Finding the biaxial strain in the (001) plane that gives GeC3O8 (C2) a target minimum direct gap

This search asks at which biaxial strain in the (001) plane the minimum direct gap of GeC3O8 (C2) reaches 5.02 eV, within 0.01 eV. r2SCAN calculations in GPAW answer it. A run is possible at 0, +1.5, +3 and +4.5 %, and at no setting in between or beyond.

The search begins at 0 %, which gives 5.11 eV.
A value that is too high at the outermost setting leaves only one direction open. The search therefore tries +3 % next and obtains 5.08 eV.
The result approaches the target but stops short, so we push on to +4.5 % and get 5.02 eV.
This meets the target. The answer is +4.5 %, which gives 5.02 eV.